This search asks which biaxial strain in the (010) plane gives AlGa3O6 (Cm) a band gap of 4.805 eV, within 0.010 eV. The calculations are done with HSE06@PBE in GPAW. Before these calculations, all structures had been relaxed with PBEsol. Runs can be done at -2.25, -1.5, -0.75 and 0 %, but not at any setting in between or beyond.

Our starting point is 0 %, which gives 4.541 eV. The first run used the setting at one end of the range, and its value came out too low. That leaves only settings on one side, so the next run uses -1.5 %. It gives 4.716 eV.

A linear estimate from the last two runs points to about -2.26 %. We use -2.25 %, the nearest setting we can run, and obtain 4.798 eV. This result is close enough, so no further runs are needed.